Which biaxial strain in the (010) plane gives SrHfCu8Ge2 (Cmmm) the density we want

What biaxial strain in the (010) plane puts the density of SrHfCu8Ge2 (Cmmm) at 8.892 g/cm³? Within 0.020 g/cm³ is good enough. We try settings one by one with PET-OMAD-S in UPET. The choices are -2.4, -1.6, -0.8 and 0 %. Those are the only settings we can run.

At 0 %, the result is 8.777 g/cm³. That's our starting point. The last value was too low. We know stretching a crystal usually lowers its density. That tells us the side to search. -1.6 % is next, and it gives 8.929 g/cm³. We know it's between -1.6 % and 0 %. Try -0.8 %. That gives 8.852 g/cm³. Between -1.6 % and -0.8 % there is nothing else to try. The target 8.892 g/cm³ lies between them, yet both results miss the tolerance. We report -1.6 %, with 8.929 g/cm³, as the closest. A straight line between the two suggests -1.22 %.